### A target band gap among crystals that contain indium

Using SCAN in GPAW 26.7.0, we work through 9 crystals that contain indium, one at a time, in search of a band gap of 0.88 eV within 0.07 eV. We use crystal structures that were relaxed beforehand with PBEsol. We start from the known mean atomic mass of the candidates, listed below.

```
candidate  structure  mean atomic mass (u)
AlInCu2O4       P2/m                 41.61
Ga2InSb3        Imm2                103.26
ScInCu2O4       C2/m                 43.86
Ga2InP3         Imm2                 57.86
AlGaIn2S6      P-6m2                 51.87
AlGaInAs3       Imm2                 72.72
Ga2InAs3        Imm2                 79.84
In2O3           R-3c                 55.53
LuInPd2      Heusler                125.66
```

For crystals that contain indium, earlier results link a higher mean atomic mass to a mostly smaller band gap, and the search relies on this link.

1. The search starts at Ga2InP3, whose band gap is 1.73 eV.
2. Since the result is too high, the next candidate has a higher mean atomic mass. We choose Ga2InAs3 (79.84 u) and obtain 0.37 eV.
3. A straight line through the last two results puts the target at a mean atomic mass of about 71.60 u. Of the remaining candidates, AlGaInAs3 comes closest, with 72.72 u, and gives 0.84 eV.

The value lies within the tolerance, so this is the crystal in question and no further candidates need checking.